Question: at which share of As replaced by P does the volume per atom of Al3Ga2InAs6 (Cm) reach 21.44 Å³, within 0.08 Å³? Calculations with r2SCAN in the unnamed plane-wave code answer it. The only available settings are 0, 16.7, 66.7, 83.3 and 100 %.

At 66.7 %, the first run gives 22.06 Å³. The result is too high. To find the direction, a second run is made at 83.3 %, which gives 21.66 Å³. A straight line through the last two runs reaches the target at about 92 %. The nearest available setting, 100 %, gives 21.26 Å³. The results for 83.3 % and 100 % lie on either side of the target 21.44 Å³, but neither is within tolerance. The closest is 100 % at 21.26 Å³. A straight line between the two results reaches the target at about 92 %.